Finding a crystal with the right minimum direct gap among films with (11-20) faces that contain antimony

We have 13 films with (11-20) faces that contain antimony and want the one whose minimum direct gap is 0.667 eV, within 0.040 eV. Each candidate gets its own PBEsol calculation in the unnamed code, one after another.

Here is the mean nearest-neighbour distance for each candidate, taken from earlier calculations:

```
candidate          crystal structure   film  mean nearest-neighbour distance (Å)
Al3InSb3As(11-20)                R3m  4.3 Å                               2.6588
AlInSbN(11-20)                  P3m1  3.9 Å                               2.0651
Ga4BSb2As3(11-20)                R3m  4.0 Å                               2.3397
Ga4SbAsP2(11-20)                 R3m  4.0 Å                               2.3624
Al2Ga3SbP4(11-20)                R3m  3.9 Å                               2.3241
GaIn2Sb3(11-20)                 P3m1  9.0 Å                               2.7274
Al2GaSb3(11-20)                 P3m1  8.7 Å                               2.6472
SrZn2Sb2(11-20)                P-3m1  6.7 Å                               2.7645
GaInSbAs(11-20)                  R3m  4.3 Å                               2.5225
Al4SbAsP2(11-20)                 R3m  4.0 Å                               2.3561
Ga3In2Sb5(11-20)                 R3m  8.9 Å                               2.6894
In4CdSb4S(11-20)                 R3m  9.1 Å                               2.7085
AlGaIn2Sb4(11-20)               P3m1  8.9 Å                               2.6988
```

For films with (11-20) faces that contain antimony, earlier results show that the mean nearest-neighbour distance and the minimum direct gap mostly move in opposite directions, with a larger mean nearest-neighbour distance going along with a smaller minimum direct gap, and that guides the search. First up is Ga4SbAsP2(11-20), which gives 1.670 eV. The result is too high, so a crystal with a larger mean nearest-neighbour distance comes next: SrZn2Sb2(11-20), with a mean nearest-neighbour distance of 2.7645 Å. It gives 0.641 eV. This is the one we wanted, and the search ends after two runs.